**HfN (rock salt) with the share of N replaced by C varied to match a required product of resistivity and mean free path**

Using PBE in VASP, we searched for the share of N replaced by C at which the product of resistivity and mean free path of HfN (rock salt) equalled 6.884 ×10⁻¹⁶ Ω m² within 1.000 ×10⁻¹⁶ Ω m². Runs could be carried out only at 0, 33.3, 66.7 and 100 %, so the search was restricted to these settings.

The search started with a run at 66.7 %, which gave 13.566 ×10⁻¹⁶ Ω m². Too high, but one run alone did not reveal which way to move. A run at 0 % followed and gave 6.577 ×10⁻¹⁶ Ω m². This fell within the tolerance, so the search was complete after two runs. Had we wanted exactly 6.884 ×10⁻¹⁶ Ω m², interpolation between the runs suggested a setting of about 2.9 %.